The search is for a crystal among 10 crystals of space group P6_3/mmc whose transverse speed of sound is 3.1 km/s, within 0.1 km/s. Candidates are calculated one at a time with PET-OMAD-S in UPET.

Below, each candidate is listed with its mean atomic mass, which is already known.

```
candidate  mean atomic mass (u)
Ti3Al3C5                   25.9
HfBeSi                     71.9
TiBeSi                     28.3
KNbO2                      41.0
Hf4AlN3                    97.9
GaInS3                     56.1
SiGe3C2                    45.0
Ag3Pt                     129.7
LiAlC                      15.3
KCuP                       44.5
```

Previous results for crystals of space group P6_3/mmc show mean atomic mass and transverse speed of sound mostly moving in opposite directions, those with a higher mean atomic mass having a lower transverse speed of sound. This guides the selection.

1. The search starts with TiBeSi, which gives 4.6 km/s.
2. Since the value is too high, HfBeSi is chosen next for its higher mean atomic mass of 71.9 u. It yields 3.8 km/s.
3. A straight line through the last two results suggests a mean atomic mass near 110.1 u. Hf4AlN3, at 97.9 u, is the nearest remaining candidate and yields 3.1 km/s.

The result agrees with 3.1 km/s within the tolerance, which identifies this crystal as the one sought.